## Finding the pressure that gives TaVSe5 (I4mm) the wanted volume per atom

My target is a volume per atom of 36.64 Å³ for TaVSe5 (I4mm), with a tolerance of 0.10 Å³. I vary the pressure and calculate each setting with PET-MAD-S 1.6 in UPET 0.3.1. I have set up calculations at 0, 0.5, 1, 1.5 and 2 GPa only. Settings between these values are not possible.

At 0 GPa I get 36.96 Å³. The value so far was too high. Since pressure lowers the volume per atom, I moved to 1 GPa, on the side this points to, and obtained 35.97 Å³. A straight line through the last two runs reaches the target at about 0.32 GPa. The nearest available setting is 0.5 GPa, which gives 36.40 Å³. Neither 0 GPa nor 0.5 GPa gives a result within the tolerance, although they are neighbouring settings and the target of 36.64 Å³ lies between their results. The nearest I can get is 0.5 GPa, with 36.40 Å³. By a straight line between the two results, the target would be reached at about 0.29 GPa.